**Finding the strain along [0001] under uniaxial stress that gives AuPt (WC type) a chosen uniaxial stress**

Using MS2 in VASP 6.6.1, I searched for the strain along [0001] under uniaxial stress at which AuPt (WC type) has a uniaxial stress of 1.2 GPa, within 0.2 GPa. Only the settings -1, -0.5, +0.5 and +1 % are open to calculation here.

At +1 %, the first run gives 2.1 GPa. The current value is too high. From physics, more stretching needs more tensile stress. The next setting is therefore +0.5 %, and there the value is 1.1 GPa. The result meets the target of 1.2 GPa within the tolerance, so the search ends after two runs.